### The longitudinal speed of sound of crystals that contain scandium: a screening study

The task is to find, among 14 crystals that contain scandium, a crystal with a longitudinal speed of sound of 9.73 km/s, within 0.20 km/s. Candidates are calculated one at a time with PET-OMat-S in UPET.

Values of volume per atom for all candidates are available from previous calculations:

| candidate | volume per atom (Å³) |
|---|---|
| ScV2BrN2 (P-6m2) | 13.28 |
| Sc3AlC (Pm-3m) | 18.36 |
| Sc5VN6 (P-3m1) | 11.00 |
| ScAl2 (cubic Laves) | 18.20 |
| ScAlAu (P6_3mc) | 18.55 |
| Y2ScGaN4 (R-3m) | 12.67 |
| Sc3Al3Ga3In2BN12 (P3) | 12.19 |
| ErSc (WC type) | 27.72 |
| Sc3GaIn2N6 (Pm) | 11.80 |
| ScTiN2 (P4/mmm) | 10.53 |
| Sc4AlRu3 (Im-3m) | 17.13 |
| Sc4AlGa3N8 (P3m1) | 13.04 |
| ScAl2GaIn2N6 (Cm) | 13.17 |
| Sc2ZrHf5N2 (Amm2) | 18.64 |

Among crystals that contain scandium, those with a larger volume per atom have mostly had a lower longitudinal speed of sound in earlier results, and the search uses this as a guide.

1. The search starts with ScAlAu, which gives 4.36 km/s.
2. The value lies below the target, so ScTiN2, whose volume per atom is smaller at 10.53 Å³, is calculated next. It gives 9.59 km/s.

This lies inside the tolerance, which identifies this crystal as the one sought.